# Looking through crystals of three elements for a target value of formation energy

Target: a formation energy of -1.6227 eV/atom, within 0.0800 eV/atom, for one of 11 crystals of three elements. Calculations are done one at a time with PBE in SIESTA. Each candidate already has a calculated mean nearest-neighbour distance. These are:

```
candidate  structure  mean nearest-neighbour distance (Å)
HfSiGe2          R3m                                2.493
Cu2SnBi         Pmmn                                2.687
Ni2PF           P3m1                                2.013
Zr3TaSi4          Pm                                2.581
Zn4SeO3         Amm2                                2.040
Ta5NbC6          P-6                                2.170
K3GaO3          C2/m                                2.232
WSnO5             Pm                                1.923
K2SiO3        Cmc2_1                                1.988
InAg2Sn         Cmmm                                3.121
Fe2CoPt         Cmmm                                2.620
```

Earlier results for crystals of three elements show that those with a larger mean nearest-neighbour distance mostly have a higher formation energy. This guides the choice. Beginning with K2SiO3 gives -2.3373 eV/atom. The result lies below the target. The next candidate therefore has a larger mean nearest-neighbour distance: K3GaO3, at 2.232 Å, which gives -1.6616 eV/atom. It meets the target of -1.6227 eV/atom. This is the crystal sought.